The search covers 13 crystals of four elements. Its aim is a bulk modulus of 44 GPa, within 10 GPa. Each step is one calculation with PET-OMAD-S in UPET. The mean nearest-neighbour distance of every candidate is known from earlier calculations. It is listed below.

```
candidate          mean nearest-neighbour distance (Å)
Ti2VCN2 (I4/mmm)                                  2.06
K2Li2SeS (Imma)                                   2.76
CuAu3Sn2Sb2 (P2)                                  2.73
HfTiWC3 (P3m1)                                    2.19
Hf2TiMoN4 (R3m)                                   2.17
CaMg2BiN (P4/mmm)                                 2.44
Ge3Sn2Te4Se (Cm)                                  2.82
MgSnPbSe3 (P3m1)                                  2.87
Al2InSbAs2 (Imm2)                                 2.52
YIn2Cu3O6 (C2/m)                                  1.91
AlGaTeS2 (Cc)                                     2.34
CuAg3Au2Sn6 (R-3)                                 2.72
In4B2As3P3 (P1)                                   2.20
```

Earlier results for crystals of four elements show a trend. Those with a larger mean nearest-neighbour distance mostly have a lower bulk modulus. This guides the choice of candidate. The first candidate is CuAg3Au2Sn6. Its bulk modulus comes out as 74 GPa. The value is too high. The search moves to a larger mean nearest-neighbour distance. For Ge3Sn2Te4Se, with 2.82 Å, the result is 37 GPa. This is the crystal sought. The search stops after two runs.